## Search for the strain along [1-100] under uniaxial stress at which MgB2 (P6/mmm) reaches a given volume per atom

Goal: a volume per atom of 9.828 Å³ for MgB2 (P6/mmm), within 0.020 Å³, by varying the strain along [1-100] under uniaxial stress. All runs use PBE in VASP 6.6.1. Calculations can be run at 0, +1.5, +3 and +4.5 % and at no other settings.

Starting at +4.5 %, the result is 9.938 Å³. The value is too high, and stretching a crystal usually gives it more volume. The next setting is therefore +3 %, with a result of 9.819 Å³. With this result inside the tolerance, the search for 9.828 Å³ is complete. Interpolation between the runs puts an exact 9.828 Å³ at about +3.11 %.